We want to find the biaxial strain in the (0001) plane at which Al2Ni2Cu3 (R3m) has a volume per atom of 11.570 Å³, within 0.020 Å³. The runs are done with PBEsol in Quantum ESPRESSO. Keep in mind that calculations are available only at -3, -2, -1 and 0 %, so the answer has to be one of these settings.

Starting at 0 %, we find 11.907 Å³. So far the result is too high. Recall that stretching a crystal usually gives it more volume. Following that, we try -2 % next and obtain 11.577 Å³. This meets the target of 11.570 Å³ within the tolerance, so no further runs are needed.